Among 9 crystals of space group R-3m that contain molybdenum, one with a product of resistivity and mean free path of 10.84 ×10⁻¹⁶ Ω m² within 0.20 ×10⁻¹⁶ Ω m² is searched for. Each candidate is calculated in turn with r2SCAN using the unnamed code. Earlier calculations give the following values of volume per atom for the candidates.

```
candidate  volume per atom (Å³)
Ta3Mo2                   16.932
VMoC2                     9.639
Nb2Mo3                   16.502
Zr3Mo2                   19.691
RuMo                     14.584
V3Mo2                    14.118
W4Mo                     15.849
MoB2                      9.118
ZrMoSi2                  17.374
```

The choice is guided by a trend seen in earlier results for crystals of space group R-3m that contain molybdenum: the volume per atom and the product of resistivity and mean free path mostly rise together. The search starts with ZrMoSi2, for which 15.71 ×10⁻¹⁶ Ω m² is obtained. This is too high, so a crystal with a smaller volume per atom is taken next: V3Mo2, with 14.118 Å³. It gives 8.11 ×10⁻¹⁶ Ω m². A straight line through the last two points meets the target at a volume per atom of about 15.288 Å³. The nearest remaining crystal is W4Mo (15.849 Å³), which gives 8.42 ×10⁻¹⁶ Ω m². The result is too low. Ta3Mo2, whose volume per atom is larger at 16.932 Å³, follows and gives 9.38 ×10⁻¹⁶ Ω m². For the target of 10.84 ×10⁻¹⁶ Ω m², the search was concluded without a result. It is inferred from the computed values and the search rule that a volume per atom between 16.932 Å³ and 17.374 Å³ would be needed. No untried candidate is found in that window. The closest computed value, 9.38 ×10⁻¹⁶ Ω m², belongs to Ta3Mo2.